Locating a crystal with a set formation energy among crystals of space group P-6m2

Objective: a formation energy of -2.888 eV/atom ± 0.070 eV/atom among 10 crystals of space group P-6m2. Method: PBE in Quantum ESPRESSO, one candidate per run.

For each candidate, the mean nearest-neighbour distance from earlier calculations is as follows.

```
candidate   mean nearest-neighbour distance (Å)
MgSc2SiO6                                1.8869
Sr2Cd5Cu5                                2.7478
TiNbCo6                                  2.4720
ScGaN2                                   2.0604
FeNi2Pt                                  2.5216
Y2Se2S                                   2.7762
GaInCu2Pd2                               2.5766
MgZrHg6                                  3.0628
MgTiHg6                                  3.0045
MgHfHg6                                  3.0528
```

For crystals of space group P-6m2, earlier results link a larger mean nearest-neighbour distance to a mostly higher formation energy. The next candidate is chosen on that basis.

Run 1: Y2Se2S, -1.728 eV/atom. Above target. The next candidate, TiNbCo6, has a smaller mean nearest-neighbour distance of 2.4720 Å and returns -0.168 eV/atom. The value for TiNbCo6 went the wrong way, which shows that mean nearest-neighbour distance is not all that counts. The search proceeds. Since the result is above target, MgSc2SiO6 is chosen for its smaller mean nearest-neighbour distance of 1.8869 Å. It gives -2.920 eV/atom. The value agrees with -2.888 eV/atom within tolerance, which identifies this crystal as the one being searched for.